I used SevenNet-l3i5 in SevenNet to find which of 8 crystals that contain arsenic reaches a density of 4.3 g/cm³. The tolerance was 0.1 g/cm³, and each run covered one candidate. Each candidate's mean atomic mass is already available. I list them below.

```
candidate    structure  mean atomic mass (u)
AlIn5Sb2As4       C222                 95.36
Ga3In2As5          R3m                 81.34
CaYAsS          P4/mmm                 58.99
TaWMo2As2P2         Pm                 96.06
Al3SbAs2        C222_1                 58.76
In4AsP3           P3m1                 78.39
MgSnAs2            R3m                 73.21
Ge3As4            P31c                 73.94
```

The choice was guided by earlier results for crystals that contain arsenic. In those, a higher mean atomic mass mostly came with a higher density.

1. Ga3In2As5 came first. Its density is 5.2 g/cm³.
2. That is too high. So the next candidate has a lower mean atomic mass: Ge3As4, at 73.94 u. It gives 4.9 g/cm³.
3. Joining the last two results with a straight line, the target falls at a mean atomic mass of about 59.14 u. Of the remaining crystals, CaYAsS is closest, at 58.99 u. It gives 4.1 g/cm³.
4. The result is below the target. I moved to a crystal with a higher mean atomic mass, MgSnAs2 with 73.21 u. It comes out at 4.3 g/cm³.

So this is the crystal that meets 4.3 g/cm³.